Consider 12 crystals that contain tin. Using PBE in GPAW 26.7.0, we calculate the density of states near the Fermi level candidate by candidate until one reaches 0.56 states/eV per atom within 0.02 states/eV per atom. The crystal structures used here had been relaxed beforehand with another method, rev-vdW-DF2.

We begin with the mean atomic mass, already known for each candidate and collected in the table.

```
candidate          mean atomic mass (u)
Sn2Te2C (I4/mmm)                  100.9
NbMoSnSe6 (P3m1)                   86.8
Sn2Te3Se (P3m1)                   116.5
NbSnS4 (C2/m)                      56.6
MgGe2SnTe5 (P3m1)                 102.9
TaMoSnSe6 (P3m1)                   96.6
CuGe2SnO5 (P3m1)                   45.3
ReSnSe4 (P-6m2)                   103.5
Si2Sn3C3 (P3m1)                    56.0
MoSnS4 (C2/m)                      57.1
MoSnTe4 (P3m1)                    120.8
Si3GeSn2C4 (P3m1)                  44.2
```

Earlier results give a useful hint here. For crystals that contain tin, a higher mean atomic mass mostly goes together with a higher density of states near the Fermi level, so we can use the mean atomic mass of each candidate to guide the choice.

Beginning with NbMoSnSe6, we find 0.41 states/eV per atom. This is too low, so we turn to a crystal with a higher mean atomic mass: Sn2Te3Se, whose mean atomic mass is 116.5 u. It gives 0.56 states/eV per atom. With this result the search ends, since the crystal matches the target of 0.56 states/eV per atom.